The search looks among 15 films that contain selenium for one with an ionisation energy of 5.67 eV ± 0.05 eV. Candidates are calculated one by one with PBEsol in VASP.

Values of mean nearest-neighbour distance from earlier calculations are available for all candidates and are shown in the following table.

| candidate | crystal structure | film | mean nearest-neighbour distance (Å) |
|---|---|---|---|
| RuSe2(001) | Pa-3 | 12.0 Å | 2.41 |
| ZnCdSe2(11-20) | P3m1 | 8.3 Å | 2.45 |
| Te8Se(100) | C2 | 7.4 Å | 2.76 |
| BaSeO3(010) | P2_1/m | 8.5 Å | 1.90 |
| MgCd4Se4S(100) | Imm2 | 8.5 Å | 2.54 |
| OsSbSe(100) | P2_1/c | 11.7 Å | 2.47 |
| MgZnSe2(11-20) | – | 10 Å, Se at the surface | 2.45 |
| ZnSe(110) | – | 12 Å, Se at the surface | 2.41 |
| MgHgTeSe(11-20) | R3m | 6.7 Å | 2.62 |
| HgSe(11-20) | wurtzite | 6.5 Å | 2.60 |
| Mg3Se2S(10-10) | P-3m1 | 9.8 Å | 2.50 |
| MgPbSe2(11-20) | R-3m | 4.1 Å | 2.62 |
| ZnHgSeS(11-20) | R3m | 4.1 Å | 2.34 |
| Zn5TeSe2S2(11-20) | R3m | 7.9 Å | 2.35 |
| Zn2SeS(11-20) | P3m1 | 3.9 Å | 2.27 |

For films that contain selenium, earlier results indicate that the ionisation energy is mostly lower where the mean nearest-neighbour distance is larger. The choice of candidates follows this trend.

1. We start with MgPbSe2(11-20): 5.29 eV.
2. To bring the value up, OsSbSe(100) is chosen for its smaller mean nearest-neighbour distance of 2.47 Å. It yields 4.74 eV.
3. The result for OsSbSe(100) moved away from the target, against the rule of thumb, so the mean nearest-neighbour distance is not all that counts. The search continues. To bring the value up, ZnHgSeS(11-20) is chosen for its smaller mean nearest-neighbour distance of 2.34 Å. It yields 5.72 eV.

This value matches the target of 5.67 eV within the tolerance, so the search ends with this crystal.